For Ge8Se7S (Cm), a density of 5.23 g/cm³ is targeted, with a tolerance of 0.01 g/cm³. The biaxial strain in the (001) plane is varied, and each setting is calculated with rev-vdW-DF2 in Quantum ESPRESSO 7.5. Runs could be carried out at 0, +0.8, +1.6 and +2.4 % and at no other setting.

The initial setting is +1.6 %. It gives 5.10 g/cm³. It is known that stretching a crystal usually lowers its density. With the current value too low, this fixes the side on which the next setting lies. The run at 0 % gave 5.23 g/cm³. This value is within the tolerance. The search ends after two runs.